Calculations with UPET 0.3.1 at the PET-MAD-S 1.6 level were carried out candidate by candidate to find which of 14 crystals of space group P-3m1 has a bulk modulus of 126.65 GPa within 8.00 GPa.

For each candidate, the table below gives the mean nearest-neighbour distance obtained in earlier calculations.

```
candidate    mean nearest-neighbour distance (Å)
Hf2TaC3                                    2.272
CaCd2As2                                   2.775
Si2C                                       1.943
Li2LaYCu4P4                                2.489
TaNb2C3                                    2.236
BaSrMg4P4                                  2.734
Hf2TiSi3                                   2.595
BaSrMg4Sb4                                 3.002
KTlCl2                                     3.166
HfTa2C3                                    2.247
Ti3Ta3Al2C4                                2.260
Hf6CN5                                     2.263
HfNbP2                                     2.536
Sc3CuRu2                                   2.761
```

Since earlier results for crystals of space group P-3m1 show that a larger mean nearest-neighbour distance mostly goes with a lower bulk modulus, the candidates are chosen with this in mind. The search starts with Hf6CN5, which yields a bulk modulus of 225.65 GPa. Being too high, this led us to a candidate with a larger mean nearest-neighbour distance, namely BaSrMg4P4 (2.734 Å), for which the calculation gives 52.25 GPa. A linear estimate from the last two results places the target near a mean nearest-neighbour distance of 2.532 Å. The closest remaining candidate is HfNbP2, with 2.536 Å. It gives 154.70 GPa. On a linear estimate, the target should be met at a mean nearest-neighbour distance near 2.590 Å. Hf2TiSi3, with a mean nearest-neighbour distance of 2.595 Å, is the nearest of the remaining crystals and gives 125.68 GPa. The search therefore ends with this crystal, which is the one that was sought.